At which biaxial strain in the (100) plane does the mean nearest-neighbour distance of Zn4CdSe5 (I-4m2) reach 2.4628 Å, within 0.0020 Å? You answer this with PBEsol calculations in VASP 6.6.1. Only the settings -3, -2, -1 and 0 % are available for runs.

The first run, at -2 %, gives 2.4406 Å. So far the result is too low. We know that stretching a crystal usually moves its atoms apart. This tells us which side to search, and the next run uses 0 %, which gives 2.4640 Å.

This lies within the tolerance, so the search stops. The interpolated setting for exactly 2.4628 Å is about -0.10 %.